The question is simple to state: what strain along [001] under uniaxial stress gives ZrNbCN (P4/mmm) a density of 7.59 g/cm³, to within 0.01 g/cm³? Calculations with vdW-DF-cx in SIESTA provide the answer. For this question, I am limited to -1.5, -1, -0.5 and 0 %.

My first run is at 0 %. The result is 7.51 g/cm³. My result is too low at this point. Since stretching a crystal usually lowers its density, the next setting should be −0.5 %. It gives 7.53 g/cm³. The change was in the right direction, though not large enough. A run further on, at −1 %, yields 7.56 g/cm³. From the last two runs, a straight line suggests about −1.50 %. I take −1.5 %, the nearest available setting, which gives 7.59 g/cm³. The result is close enough to the target, so I end the search after four runs.